The task was to determine the biaxial strain in the (001) plane that brings the band gap of Na3ClO (Pm-3m) to 2.10 eV within 0.01 eV. I used LDA in VASP for this. The calculations can only be carried out at -2, -1, 0, +1 and +2 %, so the answer is limited to these settings.

A first run at 0 % gave a value of 2.16 eV.

Since the value was too high and the direction was not yet known, I made a second run at +1 %, obtaining 2.10 eV. With this result the target is met within the tolerance, after two runs.